On the mean nearest-neighbour distance of crystals of space group R3m that contain arsenic and the choice of a crystal with a set value

Among 12 crystals of space group R3m that contain arsenic, a crystal with a mean nearest-neighbour distance of 2.455 Å, within 0.020 Å, was sought by calculating the mean nearest-neighbour distance of one candidate after another with LDA in CP2K.

Each candidate's mean atomic mass, which is known in advance, appears in the following table.

```
candidate    mean atomic mass (u)
In2AsP                      83.88
Al3GaBiAs3                  73.05
Al2Ga3As3N2                 51.59
GeSnAs2                     85.30
Al2Ga3As5                   63.77
Ga7AsP6                     53.49
GaInAsP                     72.61
Al3GaInAs5                  64.01
BiAsTe2S                   114.23
In5Sb4As                   113.61
Al7AsP6                     32.12
In7AsP6                     76.04
```

The choice was guided by earlier results for crystals of space group R3m that contain arsenic, in which a higher mean atomic mass usually accompanied a larger mean nearest-neighbour distance.

The search begins with BiAsTe2S, which gives 2.850 Å. The result lies above the target, and the search moves to a lower mean atomic mass. For Al2Ga3As5 (63.77 u) the calculation yields 2.434 Å. A straight line through the last two results puts the target at a mean atomic mass of about 66.32 u. Of the remaining candidates, Al3GaInAs5 comes closest with 64.01 u, and it gives 2.450 Å. This crystal is therefore the one that was sought, and the search ended there.